# Density of states near the Fermi level of Ta3W5 (Pmmm) as a function of share of W replaced by Nb

At what share of W replaced by Nb does the density of states near the Fermi level of Ta3W5 (Pmmm) reach 0.902 states/eV per atom, within 0.070 states/eV per atom? Calculations with PBEsol in FLEUR are used to answer this. The geometries were taken from an earlier relaxation with r2SCAN. The available settings are limited to 0, 20, 60, 80 and 100 %.

A first calculation at 100 % gives 1.410 states/eV per atom. The value from the first run, at the end of the range, is too high. The search therefore continues on the one remaining side with 80 %, which yields 1.263 states/eV per atom. Drawing a straight line through the last two results gives about 31 % for the target. We use 20 %, the nearest available setting, and obtain 0.730 states/eV per atom. With the target bracketed by the runs at 20 % and 80 %, the next setting is 60 %, which gives 1.096 states/eV per atom. Between the adjacent settings 20 % and 60 % the result crosses 0.902 states/eV per atom, but neither run is within the tolerance. Of the two, 20 % comes closest with 0.730 states/eV per atom. Interpolating linearly, the target would be reached near 39 %.